At which biaxial strain in the (100) plane does the density of ZrTi2Pb3O9 (P4mm) reach 7.190 g/cm³, within 0.020 g/cm³? We answer this with PBE calculations in the unnamed plane-wave code. The calculations cover only the settings -1.2, 0, +1.2 and +2.4 %.

The search opens with a run at 0 %. It yields 7.299 g/cm³. The value so far is too high. Since stretching a crystal usually lowers its density, the next run moves to +1.2 %, which gives 7.188 g/cm³.

The value falls within the tolerance, which concludes the search. To reach exactly 7.190 g/cm³, interpolation between the runs suggests about +1.18 %.